For ZnHg6Te6Se (R3m), which strain along [0001] under uniaxial stress gives a density of 7.603 g/cm³, within 0.005 g/cm³? I find out by running PBEsol calculations in VASP 6.6.1. I can only run the calculations at -1, 0, +1 and +2 %, so the answer must be picked from these settings.

The first calculation is at 0 %. It gives 7.633 g/cm³.

With the value too high, I look at what we know: stretching a crystal usually lowers its density. This points me to +1 %, and that run gives 7.603 g/cm³.

This meets the target of 7.603 g/cm³ within the tolerance, and the search stops.